## Tuning the uniaxial stress of ZnTe (zinc blende) by strain along [110] under uniaxial stress

For ZnTe (zinc blende), the question was at which strain along [110] under uniaxial stress its uniaxial stress would equal -1.683 GPa, to within 0.200 GPa. Runs with r2SCAN in VASP 6.6.1 were made to answer it. The calculations were restricted to the settings -2.4, -1.2, +1.2 and +2.4 %, and no other values were accessible.

Starting at -1.2 %, the first result was -0.845 GPa. At this stage the result was too high. It is known that more stretching needs more tensile stress, so the search moved to -2.4 %. There the value was -1.754 GPa. Since this fell within the tolerance, the search stopped after two runs.